Which of 12 crystals that contain sulfur has an effective electron mass of 0.181 mₑ, within 0.030 mₑ? We calculate the effective electron mass one candidate at a time with AM05 in VASP 6.6.1. We took structures that had already been relaxed with r2SCAN.

For each candidate, the band gap from earlier calculations is as follows.

| candidate | structure | band gap (eV) |
|---|---|---|
| Ag3PS3 | R3c | 1.196 |
| In2HgS4 | I-4 | 1.182 |
| MgAg2SnS4 | I-42m | 0.604 |
| AlInCdTe2S2 | C2 | 1.147 |
| Sr2Li2SeSF2 | P4mm | 3.280 |
| TlAgS | Pnma | 0.398 |
| Sr2Cu2SeSF2 | P4mm | 1.393 |
| Cd4Te3S | Cm | 0.371 |
| K3SbS4 | I-43m | 2.256 |
| Mg4Te3S | Cm | 1.910 |
| Li3SbS4 | I-43m | 1.888 |
| ScAlCdTe2S2 | C2 | 1.662 |

To pick the next candidate, it helps that in earlier results for crystals that contain sulfur, those with a larger band gap mostly had a larger effective electron mass.

The first candidate is Li3SbS4, and its effective electron mass comes out as 1.039 mₑ. Being too high, this points towards a smaller band gap. The candidate Cd4Te3S, with a band gap of 0.371 eV, gives 0.060 mₑ. Drawing a straight line through the last two points, the target should sit at a band gap near 0.558 eV. The closest remaining candidate is MgAg2SnS4 at 0.604 eV, which gives 0.149 mₑ. Too low a value calls for a larger band gap. The candidate AlInCdTe2S2, with 1.147 eV, is calculated next and gives 0.181 mₑ. That matches the target of 0.181 mₑ, and the search ends after four runs.